Which of 13 crystals that contain boron comes to an effective hole mass of 0.35 mₑ, within 0.02 mₑ, is found by calculating the candidates one after another with HSE06 in VASP.

Previous calculations have established the band gap of every candidate. These values are collected in the following table.

```
candidate  structure  band gap (eV)
GaB3N4         P-43m           5.02
TlCu2BSe4        I-4           1.03
B2SbAs            Cm           1.30
BP          wurtzite           1.67
AlAg2BSe4        I-4           2.38
B4AsP3         I-42m           1.91
Na2AlBSe4        I-4           3.70
B4SbP3         I-42m           1.66
Li2InBS4         I-4           4.18
Ga2BP3          Imm2           1.52
LiAgB2S4         I-4           3.06
InBN2            R3m           2.05
B8SbAsP6        Amm2           1.72
```

The choice of candidates is guided by what earlier results show for crystals that contain boron: a larger band gap usually comes with a larger effective hole mass.

The calculation for Li2InBS4, the first candidate, gives 0.70 mₑ.

The last result lies above the target, which calls for a smaller band gap. The candidate AlAg2BSe4, at 2.38 eV, yields 0.74 mₑ.

With AlAg2BSe4, the value went the wrong way despite the rule of thumb. Clearly the band gap is not the only factor, and the search continues. To bring the value down toward the target, we take TlCu2BSe4, with a smaller band gap of 1.03 eV. Its result is 0.23 mₑ.

Joining the last two results with a straight line points to a band gap near 1.35 eV. The closest remaining candidate is B2SbAs, at 1.30 eV, which yields 0.28 mₑ.

Following a straight line through the latest pair of results gives a band gap of about 1.68 eV. At 1.67 eV, BP is the closest candidate left, and it gives 0.34 mₑ.

This is close enough to the target of 0.35 mₑ, so this crystal is the one the search was looking for, found after five runs.